Exercise: screening crystals that contain gallium by volume per atom

We look for a crystal with a volume per atom of 14.67 Å³, give or take 0.60 Å³, among 10 crystals that contain gallium. The calculations use revTPSS in VASP and are done for one candidate at a time.

The table below lists the candidates with their mean atomic mass, which is already known.

| candidate | structure | mean atomic mass (u) |
|---|---|---|
| Ta2GaC | P6_3/mmc | 110.91 |
| GaPt3 | Cu3Au type | 163.74 |
| GaAlN2 | P3m1 | 31.18 |
| Ti3Ga | Cu3Au type | 53.33 |
| Ga2TeS2 | I4_1md | 66.23 |
| MgGaInO4 | R3m | 38.98 |
| Sc3Ga3WO12 | R3 | 37.89 |
| ScGaIn2N4 | Cm | 50.04 |
| GaIn2SbAs2 | Imm2 | 95.16 |
| ScGa2 | P6/mmm | 61.47 |

Earlier calculations on crystals that contain gallium show that the volume per atom mostly increases with the mean atomic mass. This rule, which we apply only to crystals that contain gallium, guides the choice.

We start with Ta2GaC. The calculation gives 14.01 Å³. This is too low, so we turn to a crystal with a higher mean atomic mass: GaPt3, with 163.74 u. It gives 14.70 Å³. This is the crystal we were looking for, so the search ends after two runs.